### Finding a target volume per atom among crystals of space group Ima2

The question here was which of the 15 crystals of space group Ima2 reaches a volume per atom of 26.143 Å³ to within 0.700 Å³. I used PET-MAD-S 1.6 in UPET 0.3.1 and calculated the candidates one after the other. The table below lists the mean atomic mass of each candidate, which was already known.

```
candidate  mean atomic mass (u)
HgSnTeSe                    131
ZnGeN2                       42
GaInP2                       62
SiGeSn                       73
InAlSb2                      96
ZnSnN2                       53
GaBSO2                       29
In2TeS                       97
SiO2                         20
Al2AsP                       40
B2PN                         17
Ga2SbAs                      84
Ga2SbP                       73
GaInN2                       53
Zn2SeS                       60
```

Among crystals of space group Ima2, a higher mean atomic mass mostly goes with a larger volume per atom, according to earlier results. This helped me decide which candidate to try.

1. The search started with B2PN, whose volume per atom turned out to be 8.851 Å³.
2. To bring the result up, I went to InAlSb2, which has a higher mean atomic mass (96 u). Its result was 32.134 Å³.
3. Since the result was above the target, I moved to a lower mean atomic mass and tried SiGeSn (73 u), which gave 25.465 Å³.

This crystal matches the target of 26.143 Å³ within the tolerance, which ended my search.